Here the task is to find the biaxial strain in the (0001) plane that brings the mean nearest-neighbour distance of Ge4SnTe4S (R3m) to 2.851 Å, with a tolerance of 0.002 Å. The runs are done with rev-vdW-DF2 in VASP. The runs I have available cover 0, +0.8, +1.6 and +2.4 % and nothing in between.

My first calculation is at 0 %. It gives 2.830 Å. The value so far is too low. Since stretching a crystal usually moves its atoms apart, I move to +1.6 %, which gives 2.852 Å. This is close enough to the target of 2.851 Å, and the search ends after two runs.